Tuning the volume per atom of Co2NiRuSi8 (C2/m) by biaxial strain in the (100) plane

For Co2NiRuSi8 (C2/m), the volume per atom should reach 13.155 Å³, give or take 0.030 Å³. The setting varied is the biaxial strain in the (100) plane, and each run uses r2SCAN in VASP. Runs are available only at the following settings: -2, -1, 0, +1 and +2 %.

At +2 %, the starting point, the result is 13.469 Å³. At this point the value is too high. We know that stretching a crystal usually gives it more volume. Following that, the next choice is +1 %, and the result is 13.309 Å³. A linear estimate based on the last two runs suggests 0.0 %. Since 0 % is the nearest setting available, that is where the next run goes. It gives 13.164 Å³. That is within the tolerance, so the search ends here.